The task is to find, among 12 crystals of space group P3m1, one with a mean nearest-neighbour distance of 2.6179 Å within 0.0200 Å. Each candidate is calculated in turn with rev-vdW-DF2 in VASP. Already available for every candidate is its mean atomic mass:

```json
[
  {"candidate": "Mo2Te3S", "mean atomic mass (u)": 101},
  {"candidate": "HfTeO", "mean atomic mass (u)": 107},
  {"candidate": "Ta2W2Te5Se3", "mean atomic mass (u)": 134},
  {"candidate": "Zr2Se3S", "mean atomic mass (u)": 75},
  {"candidate": "W2TeSe2S", "mean atomic mass (u)": 114},
  {"candidate": "BaInAuAs2", "mean atomic mass (u)": 120},
  {"candidate": "NbMo3Se3S5", "mean atomic mass (u)": 65},
  {"candidate": "Sr3As4P2Cl4", "mean atomic mass (u)": 59},
  {"candidate": "WSn2Se4S2", "mean atomic mass (u)": 89},
  {"candidate": "Nb3Ge2Sn3C4", "mean atomic mass (u)": 69},
  {"candidate": "HfPbCO", "mean atomic mass (u)": 103},
  {"candidate": "InBAsN", "mean atomic mass (u)": 54}
]
```

Among crystals of space group P3m1, a higher mean atomic mass has mostly gone with a larger mean nearest-neighbour distance in earlier results, so the search uses this as a guide.

For Ta2W2Te5Se3, the first candidate, the calculation gives 2.6746 Å. The result lies above the target, so BaInAuAs2, whose mean atomic mass is lower at 120 u, is tried. It gives 2.8011 Å. This is a step in the wrong direction: BaInAuAs2 does not follow the rule of thumb, showing that mean atomic mass is not the only factor. The search continues. To bring the value down, Mo2Te3S is taken next, since its mean atomic mass is lower (101 u). The result is 2.6322 Å. This is the crystal that was looked for, so the search ends here.